Calculations with VASP 6.6.1 at the PBE level are employed to determine the pressure at which the lattice parameter a of HfSnPb2O6 (P4/mmm) equals 4.130 Å within 0.004 Å. Calculations are available only at 0, 2.5, 5 and 10 GPa, so the answer has to be drawn from these settings.

At 5 GPa, the initial calculation yields 4.110 Å. The result so far was too low, and since pressure usually shortens the lattice parameters, the next run used 0 GPa, which gave 4.152 Å. A linear estimate based on the two latest runs gives roughly 2.6 GPa, and the calculation at the closest available setting, 2.5 GPa, returns 4.130 Å. The result is therefore close enough to the target, and the search concluded after three runs.